Search for a target band gap among crystals that contain phosphorus

This entry documents a search among 8 crystals that contain phosphorus for a band gap of 0.9 eV (tolerance 0.1 eV), evaluating candidates individually with PBE in GPAW. All calculations start from structures previously relaxed with LDA.

The mean atomic mass, known for all candidates, is given in the table below.

| candidate | structure | mean atomic mass (u) |
|---|---|---|
| Al6As5P | P3m1 | 47.3 |
| Ga3PO7 | R3m | 32.0 |
| In6As5P | P3m1 | 91.2 |
| In4AsP3 | Amm2 | 78.4 |
| Al4GaP5 | Imm2 | 33.3 |
| AlGa3P4 | Cm | 45.0 |
| In2SbP | Cm | 95.6 |
| AlGa3PN3 | P3m1 | 38.6 |

The choice of candidate is guided by earlier results for crystals that contain phosphorus: where the mean atomic mass is higher, the band gap is mostly smaller. The first candidate is In2SbP, with a band gap of 0.0 eV. Since the result is below target, In4AsP3 is chosen for its lower mean atomic mass of 78.4 u. It gives 0.5 eV. Too low, so the search moves to a lower mean atomic mass. Al6As5P, with 47.3 u, gives 1.4 eV. The search closes here without a result. According to the results collected and the rule used to guide the search, a crystal meeting the aim would have a mean atomic mass from 47.3 u to 78.4 u, and no untried candidate lies in this range. The closest approach, 0.5 eV, belongs to In4AsP3.